### Which pressure gives AlCuO2 (P6_3/mmc) the band gap we want

Take AlCuO2 (P6_3/mmc). Which pressure gives it a band gap of 2.27 eV, to within 0.01 eV? We'll find out by running TPSS in Quantum ESPRESSO. Structures first, then these numbers. The structures were relaxed with PBEsol. The choices are 0, 4, 8 and 12 GPa. Those are the only settings we can run.

First run: 0 GPa. Result: 2.06 eV.

Too low at the extreme setting. So we can drop that end and look only the other way. 8 GPa is next. The result is 2.21 eV.

Draw a straight line through the last two runs. It hits the target at about 11.2 GPa. The nearest setting we can use is 12 GPa. There we get 2.27 eV.

That is close enough to 2.27 eV. The search is done after three runs.